The aim was to find the biaxial strain in the (001) plane at which the minimum direct gap of GaIn3P4 (Amm2) reached 0.609 eV, within 0.005 eV. This was determined by calculations with PBE in Quantum ESPRESSO 7.5. The crystal structures had been relaxed beforehand with PBEsol. No settings other than -1.5, -0.75, 0, +0.75 and +1.5 % could be used for the runs.

The initial setting was +1.5 %, for which 0.533 eV was obtained. Because the opening run sat at an extreme of the range and its result fell short of the target, the search continued from the one side left open. Setting +0.75 % was tried next and yielded 0.612 eV. This met the target of 0.609 eV within the tolerance, and no further runs were made. Interpolating between the runs, the setting for precisely 0.609 eV was estimated at about +0.778 %.